Finding the biaxial strain in the (0001) plane that gives Pb4SeS3 (R-3m) a set mean nearest-neighbour distance

At which biaxial strain in the (0001) plane does the mean nearest-neighbour distance of Pb4SeS3 (R-3m) come to 2.9400 Å, within 0.0010 Å? We find out with PBEsol in VASP. Only a fixed set of settings is available: -3, -2, -1 and 0 %.

The search starts at 0 %, with a result of 2.9658 Å. Our current result is too high. Because stretching a crystal usually moves its atoms apart, we choose -1 % next. That run gives 2.9569 Å. Fit a straight line to the last two points. It predicts the target at about -2.9 %. At -3 %, the nearest setting, we obtain 2.9405 Å. That is close enough to 2.9400 Å, and we stop here after three runs.

Read the table from top to bottom to follow the runs as they happened.

| strain (%) | mean nearest-neighbour distance (Å) |
|---|---|
| 0 | 2.9658 |
| -1 | 2.9569 |
| -3 | 2.9405 |